Screening crystals that contain antimony for a chosen mean nearest-neighbour distance

Among 13 crystals that contain antimony, we look for a mean nearest-neighbour distance of 2.85 Å within 0.03 Å. Candidates are run one after another, with PBE+D3 in CP2K.

Known values of the mean atomic mass for the candidates:

```
candidate       structure  mean atomic mass (u)
AlGaSbAs             P3m1                    73
In2SbAs               R3m                   107
AlGa2SbAs2             Cm                    73
Li4In2SbAs         P4/mmm                    57
Al2Ga2Sb3P             Pm                    74
AlGaSbP              Pmm2                    62
BiSbTe2              P3m1                   146
Al2InSb3             P3m1                    89
Al3GaSbAs2P            Pm                    57
Si3Sb2O9           P6_3/m                    34
AlGa2InBiSbAs2         Pm                    95
Bi3SbTe3SeS2           Cm                   127
Cs3Sb            P6_3/mmc                   130
```

Earlier results for crystals that contain antimony show that a higher mean atomic mass mostly goes with a larger mean nearest-neighbour distance. This guides the choice.

First candidate: Al3GaSbAs2P, with 2.46 Å.

Below target. Al2InSb3 has a higher mean atomic mass, 89 u, and gives 2.71 Å.

A line through the last two points suggests a mean atomic mass of roughly 107 u. Among those left, In2SbAs is closest at 107 u and gives 2.72 Å.

This is too low, so we pick a crystal with a higher mean atomic mass: Bi3SbTe3SeS2, at 127 u. It gives 2.86 Å.

This crystal is the one we were looking for.